Goal: find the biaxial strain in the (100) plane at which MgZnSe2 (Cm) has a mean nearest-neighbour distance of 2.489 Å (±0.001 Å). All runs used PBEsol in SIESTA. Runs are only available at -1.6, -0.8, 0, +0.8 and +1.6 %.

At 0 % the result is 2.495 Å.

Since stretching a crystal usually moves its atoms apart and the value so far is too high, -0.8 % is the next setting to try. It gives 2.488 Å. That meets the target of 2.489 Å within the tolerance, so no further runs are needed.